Finding the pressure that gives LiGa2Pd (Heusler) the minimum optical phonon frequency we want

We want the pressure at which the minimum optical phonon frequency of LiGa2Pd (Heusler) reaches 194.97 cm⁻¹, within 2.00 cm⁻¹, and we find it with LDA calculations in GPAW 26.7.0. The runs are limited to 0, 5, 10 and 15 GPa, and nothing in between.

Our first try is at 0 GPa, and it comes out at 151.10 cm⁻¹. Starting at an end of the range, we get a value that is too low. That leaves one direction to search in. 10 GPa comes next and gives 184.86 cm⁻¹. If we draw a straight line through the last two points, it reaches the target near 13.0 GPa. We run the closest available setting, 15 GPa, and get 195.67 cm⁻¹. Close enough: the result sits within the tolerance, so the search ends here.